Searching crystals of space group P2_1/c for a given band gap

Which of 12 crystals of space group P2_1/c has a band gap of 5.8 eV, within 0.1 eV? The band gap was calculated for one candidate at a time with r2SCAN in the unnamed code.

The table below lists the mean atomic mass of each candidate, which is already known.

| candidate | mean atomic mass (u) |
|---|---|
| LaAs2 | 96.25 |
| SnBr4 | 87.67 |
| KH3O2 | 12.35 |
| Se | 78.97 |
| Ca3WO6 | 40.01 |
| SnO2 | 50.24 |
| WO3 | 57.96 |
| HfO2 | 70.16 |
| TiO2 | 26.62 |
| LiNbO3 | 29.57 |
| ZrO2 | 41.07 |
| H5ClO2 | 9.06 |

Earlier results for crystals of space group P2_1/c show that those with a higher mean atomic mass mostly have a smaller band gap. This tendency guides the choice of the next candidate.

1. For SnBr4, the first candidate, the calculated band gap is 3.1 eV.
2. The next candidate is Ca3WO6, selected for its lower mean atomic mass of 40.01 u, since the previous value was too low. Its result is 3.6 eV.
3. To raise the result, a candidate with a lower mean atomic mass is needed. KH3O2, at 12.35 u, gives 5.2 eV.
4. The value lies below the target. H5ClO2, whose mean atomic mass is lower at 9.06 u, is therefore calculated next and gives 5.9 eV.

This is the crystal that was looked for, and the search concludes after four runs.